The question was at which pressure the minimum direct gap of MgCdTe2 (P3m1) reached 1.36 eV, within 0.03 eV. I answered it with calculations using PBEsol in VASP. Runs were possible at 0, 2, 4 and 8 GPa and at no other settings.

My first run was at 0 GPa. It gave 1.28 eV.

The result from the first run, made at an end setting, was too low. Because no setting existed past that end, the search could only continue in one direction, and 4 GPa gave 1.56 eV.

The last two runs, joined by a straight line, pointed to about 1.1 GPa. The closest setting I could use was 2 GPa, and it gave 1.43 eV.

In the end there was no suitable setting. The target of 1.36 eV fell between the results of 0 GPa and 2 GPa, adjacent settings whose values both lay outside the tolerance. The nearer one was 2 GPa, with 1.43 eV, and a linear estimate placed the target near 1.1 GPa.

The table below lists every run from above, in the order it was made.

```
pressure (GPa),minimum direct gap (eV)
0,1.28
4,1.56
2,1.43
```